### Exercise: finding a target volume per atom among crystals of three elements

Which of 12 crystals of three elements has a volume per atom of 15.251 Å³, to within 0.800 Å³? The volume per atom is calculated for one candidate at a time, with MACE-MPA-0 in MACE. The following table gives the known mean atomic mass for each candidate.

\begin{tabular}{lrr}
\hline
candidate & structure & mean atomic mass (u) \\
\hline
SiGe5Sn2 & R3m & 79 \\
Co2SiSn & Imm2 & 66 \\
NaSbN2 & R-3m & 43 \\
GdNiBi & half-Heusler & 142 \\
Ca2Cr2O5 & Pbam & 29 \\
TiTa5C6 & Cmmm & 85 \\
Ta3NbSe10 & P4mm & 102 \\
Mg4As2Se & P4/mmm & 47 \\
YbBiSb & Amm2 & 168 \\
NaSbO3 & P4/mbm & 39 \\
FeCo2Ni5 & Pm & 58 \\
Ru4SiGe & P-6m2 & 84 \\
\hline
\end{tabular}

To guide the choice, we rely on earlier results for crystals of three elements: where the mean atomic mass is higher, the volume per atom is mostly larger as well.

1. Our first candidate, FeCo2Ni5, gives 11.073 Å³.
2. To bring the value up, we pick a crystal with a higher mean atomic mass: SiGe5Sn2, at 79 u. This gives 25.651 Å³.
3. The last two results, joined by a straight line, point to a mean atomic mass near 64 u. We therefore try Co2SiSn (66 u), the nearest remaining candidate, and obtain 14.795 Å³.

That is within the tolerance, so the search ends here after three runs.